Screening crystals of two elements for a chosen elastic constant C13

The search covers 12 crystals of two elements, looking for an elastic constant C13 of 14.1 GPa within 2.0 GPa, and each candidate is calculated individually with PBE+D3 in CP2K. The candidates and their volumes per atom, as obtained in earlier calculations, are as follows:

```
candidate       volume per atom (Å³)
Ba2S3 (I4_1md)                29.482
ZnO (wurtzite)                12.313
P2Se3 (R-3m)                  21.145
Sb2Se3 (R-3m)                 27.344
SiC (P6_3mc)                  10.370
SiC (wurtzite)                10.375
InP (R-3m)                    26.267
BaLi2 (P6/mmm)                37.793
BaSb2 (P6/mmm)                36.142
Bi2Se3 (R-3m)                 29.095
RbC8 (P6/mmm)                 13.700
BiTe (P-3m1)                  34.826
```

For crystals of two elements, earlier results show that the elastic constant C13 is mostly lower where the volume per atom is larger, so the search follows that trend. For the first candidate, Bi2Se3, the calculated elastic constant C13 is 19.1 GPa. Being too high, this calls for a candidate with a volume per atom that is larger. Ba2S3, at 29.482 Å³, gives 27.7 GPa. This is a step away from the target for Ba2S3, which the rule of thumb did not predict, so the volume per atom is not the whole story. The search continues with the remaining candidates. Being too high, this calls for a candidate with a volume per atom that is larger. BiTe, at 34.826 Å³, gives 24.1 GPa. As the result lies above the target, the search continues with BaLi2, where the volume per atom is larger at 37.793 Å³, and obtains 7.3 GPa. A straight line through the last two results puts the target at a volume per atom of about 36.592 Å³. Of the remaining candidates, BaSb2 comes closest at 36.142 Å³, and it gives 12.2 GPa. That matches the target of 14.1 GPa, and the search ends after five runs.